Aim: find the biaxial strain in the (010) plane at which TiCl2F2 (Cmmm) has an in-plane stress of 1.619 GPa (tolerance 0.200 GPa). Method: r2SCAN+D3(BJ), run in VASP. Only -1, -0.5, +0.5 and +1 % can be run, and nothing else is available.

Began at +0.5 % and got 0.846 GPa. As the value is too low and more stretching needs more tensile stress, the search moves to +1 %. This gives 1.643 GPa. Inside the tolerance, so search finished. Total: two runs. By interpolation between the runs, the setting for exactly 1.619 GPa is about +0.985 %.